Searching crystals that contain gallium for a target Young's modulus

We look for a crystal among 9 crystals that contain gallium with a Young's modulus of 136.4 GPa. A result within 5.0 GPa counts. Each candidate is calculated on its own with PBE in VASP 6.6.1.

The table below lists the formation energy of each candidate. These values come from earlier calculations.

```
candidate,structure,formation energy (eV/atom)
ScAl2GaN4,P4mm,-1.01
Al2GaInSb4,Cm,-0.14
GaAlSb2,Pmn2_1,-0.16
ScGa2InO6,P-3m1,-2.20
Al3GaSb2P2,P-4m2,-0.33
Ga2Ge2O7,Fd-3m,-1.51
GaAlSb2,P-4m2,-0.16
GaIn5As6,Cm,-0.25
Al2Ga3As4P,R3m,-0.41
```

Earlier results for crystals that contain gallium show a trend. Those with a higher formation energy mostly have a lower Young's modulus. I used this to choose the next candidate.

The first candidate is ScGa2InO6. Its Young's modulus comes out as 200.7 GPa.

This is too high. So we pick a crystal with a higher formation energy: Ga2Ge2O7, with -1.51 eV/atom. It gives 136.6 GPa.

The value is close enough to 136.4 GPa. This crystal is the answer.